The biaxial strain in the (11-20) plane at which Sr6Li2SbAsO12 (R-3) reaches the wanted minimum direct gap

For Sr6Li2SbAsO12 (R-3), we want a minimum direct gap of 3.40 eV (within 0.02 eV) and ask which biaxial strain in the (11-20) plane gives it. Calculations with PBEsol in the unnamed plane-wave code were used to find out. Our choice was restricted to the settings we could actually run, which were -1.6, -0.8, 0, +0.8 and +1.6 %.

We started at 0 % and got 3.47 eV. The result is too high. With only one point the direction is unclear, so we checked +1.6 % as well: 3.30 eV. Following a straight line through the two latest points, the target should be at roughly +0.66 %. At +0.8 %, the closest setting available, we get 3.39 eV. That is within the tolerance, so the search stops here.